We look for the strain along [100] under uniaxial stress that brings the mean nearest-neighbour distance of Ga7AsP6 (Imm2) to 2.3908 Å, allowing a deviation of 0.0004 Å. The runs are PBE calculations carried out in VASP 6.6.1. Here the available settings are -2, -1, 0, +1 and +2 %, and results exist for no others.

At 0 %, the first run gives a value of 2.3886 Å.

The result up to now is too low. It is known that stretching a crystal usually moves its atoms apart, so the setting should be changed in that sense, and we therefore try +1 %, obtaining 2.3895 Å.

On a straight line through the last two points, the target lies at about +2.4 %. The closest setting we can use is +2 %, and there the result is 2.3906 Å.

Since this lies within the tolerance of the target value, we stop here, having made three runs in total.